# Picking a crystal from crystals of space group Pmmn to match a set volume per atom

I search 12 crystals of space group Pmmn for a volume per atom of 28.97 Å³, allowing 1.00 Å³. One candidate at a time, I compute the volume per atom with PBE in VASP. For every candidate the mean atomic mass is known beforehand:

```
candidate  mean atomic mass (u)
Ni3Mo                     68.01
Rb2KCoPb4                137.22
NdCo3Sn6                 103.33
TiNbSiGe                  60.37
Rb3CoSi4                  53.46
HfTiSi2                   70.63
ScBO3                     20.75
Cu3Ge                     65.82
SrIn3Ni3                  86.88
InSb                     118.29
Sc2CrFeB4                 30.12
RbK5NiBi5                115.38
```

In earlier results for crystals of space group Pmmn, the volume per atom is mostly larger when the mean atomic mass is higher. This tells me which candidate to try.

My first choice is Ni3Mo, which gives 11.89 Å³. Since that falls short, I pick InSb, with the higher mean atomic mass of 118.29 u. Its result is 28.56 Å³. That is within tolerance: 28.56 Å³ for InSb. I made two runs to get here.